There are 9 crystals that contain oxygen to choose from. We want one with a minimum direct gap of 3.93 eV, give or take 0.10 eV. We calculate one candidate at a time with HSEsol in VASP 6.6.1. The relaxation of the structures was done beforehand, with PBE.

The following table lists the mean atomic mass of the candidates, which is already known.

| candidate | structure | mean atomic mass (u) |
|---|---|---|
| MgSnO2 | P4/nmm | 44 |
| PbZrO3 | Amm2 | 69 |
| YGaH2O4 | Pm | 28 |
| WO3 | ReO3 type | 58 |
| KLaTi2O6 | Amm2 | 37 |
| ScAlBi2O6 | P4/mmm | 59 |
| TiGeO3 | cubic perovskite | 34 |
| LuTaPb2O6 | R3 | 87 |
| ZrTi3O8 | P3m1 | 30 |

I used a trend from earlier results for crystals that contain oxygen. In these, a higher mean atomic mass mostly comes with a smaller minimum direct gap.

1. For YGaH2O4, the first candidate, we get 4.85 eV.
2. The result is above the target. The next candidate should have a higher mean atomic mass. We choose MgSnO2, at 44 u. It gives 3.29 eV.
3. A linear estimate from the last two results gives a mean atomic mass of about 37 u. KLaTi2O6 is the closest of the remaining candidates, with 37 u. It gives 3.87 eV.

It meets the target within the tolerance. The search needed three runs to find this crystal.